For Ni2Ir2SiGe3 (Pm), the biaxial strain in the (010) plane giving a mean nearest-neighbour distance of 2.3737 Å, within 0.0005 Å, was sought. The runs used LDA in SIESTA. Runs were available for -1.5, 0, +1.5 and +3 %, and only for these.

The search began at +3 %, which gave 2.3749 Å.

The value so far was too high. Because stretching a crystal usually moves its atoms apart, the next run used +1.5 %, which gave 2.3734 Å.

This was within the tolerance, and the search ended after two runs.

An interpolation between the runs placed exactly 2.3737 Å near +1.80 %.